The task is to find the biaxial strain in the (0001) plane at which GaSe (R3m) has a minimum direct gap of 0.286 eV, to within 0.050 eV. The minimum direct gap is calculated with LDA in VASP 6.6.1. Calculations can only be carried out at the following settings: -2, -1, 0, +1 and +2 %.

A first run is made at −1 %, and it gives 1.039 eV. Since the result is too high and one point alone does not give a direction, a second run follows at −2 %. The result is 1.308 eV. The linear estimate from the last two runs is about +1.8 %. The closest setting we can use is +2 %, and there the result is 0.281 eV. That result is close enough to 0.286 eV, and the search stops after three runs.